The task was to determine the strain along the line at right angles to a shortest lattice vector under uniaxial stress that brings the film height of ScSb3Te2Se4 (single layer) to 6.74 Å within 0.01 Å. I used PBEsol in VASP for this. Runs are possible only at the following settings: 0, +1, +2 and +3 %.

The calculation at 0 %, the first of the series, gave 6.81 Å. With the extreme setting of the first run giving too high a result, every remaining candidate lay on a single side of it. Of these, +1 % was tried next, and the calculation returned 6.77 Å. A linear estimate from the last two runs places the target at about +1.7 %. I ran the nearest available setting, +2 %, and obtained 6.74 Å. With this result the target is met within the tolerance, after three runs.